### The volume per atom of crystals of three elements and a search for a set value

Among 11 crystals of three elements, we search for a volume per atom of 18.981 Å³, with a tolerance of 0.500 Å³. The volume per atom is calculated for one candidate after another, with r2SCAN in the unnamed plane-wave code. We already know the mean atomic mass for all candidates. The table shows these values.

| candidate | mean atomic mass (u) |
|---|---|
| B2AsN (Cm) | 27.6 |
| Ga2SbP (P3m1) | 73.0 |
| Al4Ni3Cu (Cmmm) | 43.4 |
| BaBe3O4 (P-62c) | 28.5 |
| Ni2CuSn3 (R-3c) | 89.5 |
| TaWC (P3m1) | 125.6 |
| CaMg5N4 (C2) | 21.8 |
| GeSn5Se6 (C2/m) | 95.0 |
| GaInN2 (P-4m2) | 53.1 |
| HfSnS4 (Imma) | 70.9 |
| TaNbRu2 (P4mm) | 119.0 |

I used a trend from earlier results for crystals of three elements. In these, a higher mean atomic mass mostly comes with a larger volume per atom.

The search begins with BaBe3O4. Its volume per atom is 10.794 Å³. The value is too low, so the next crystal needs a higher mean atomic mass. We try Ga2SbP (73.0 u) and get 24.394 Å³. We draw a straight line through the last two results. It meets the target at a mean atomic mass of about 55.3 u. The nearest remaining crystal is GaInN2 (53.1 u). Its result is 13.371 Å³. From the last two results, a straight line suggests a mean atomic mass near 63.2 u. We take HfSnS4, whose mean atomic mass is 70.9 u. The result is 23.583 Å³. After four runs, the search did not find the wanted crystal. Its mean atomic mass should lie between 53.1 u and 70.9 u, given the search rule and the results so far. We have no untried candidate with a mean atomic mass in that range. Of the crystals we tried, HfSnS4 came closest, with 23.583 Å³.